## A screen of crystals of three elements for a chosen maximum zone-centre phonon frequency without LO shift

Which of 14 crystals of three elements has a maximum zone-centre phonon frequency without LO shift of 362 cm⁻¹, within 30 cm⁻¹? We calculate the maximum zone-centre phonon frequency without LO shift one candidate at a time with PET-OMat-S in UPET.

For every candidate, the mean atomic mass is already known and listed here.

```
candidate,structure,mean atomic mass (u)
CaCdSn2,P4/mmm,97
In4Au3Sn2,P3m1,143
ScZrPt4,F-43m,153
Hg5Te2S3,R3m,135
AlGa4Sb5,Imm2,91
MgSb2C2,P-3m1,58
Mn2Fe3Pd7,Fmmm,85
MnAl2Si,P6_3/mmc,34
Mg2MnB6,C2/m,19
Al3Rh2Ru,P4/mmm,65
In2CuAg,P-6m2,100
NbSnH4,R-3m,36
ZrFe2Sn2,I4/mmm,88
Al2AgS4,I4/mmm,41
```

We let earlier results for crystals of three elements guide the choice. In those, the ones with a higher mean atomic mass mostly have a lower maximum zone-centre phonon frequency without LO shift. Our first calculation is for Mg2MnB6, and it gives a maximum zone-centre phonon frequency without LO shift of 884 cm⁻¹. With the result above the target, the next choice is Mn2Fe3Pd7, which has a higher mean atomic mass of 85 u. Its result is 226 cm⁻¹. A linear estimate from the last two results points to a mean atomic mass near 71 u. Among those left, Al3Rh2Ru is closest with 65 u, and its result is 372 cm⁻¹. That meets the target of 362 cm⁻¹, and this crystal is the one we were after.